For AlP (zinc blende), the share of Al replaced by In is varied until the volume per atom reaches 25.0 Å³ within 0.3 Å³. Each run is a PBE calculation in Quantum ESPRESSO 7.5. The data set covers 0, 25, 50, 75 and 100 % and no intermediate settings.

The first run, at 100 %, gives 26.5 Å³. With the first run at an extreme setting and a result above the target, there is no room to go further out. The search continues with 75 % and obtains 24.9 Å³. That result is close enough to 25.0 Å³, and the search stops after two runs. The value of 25.0 Å³ itself would fall at about 76.6 %, by interpolation between the runs.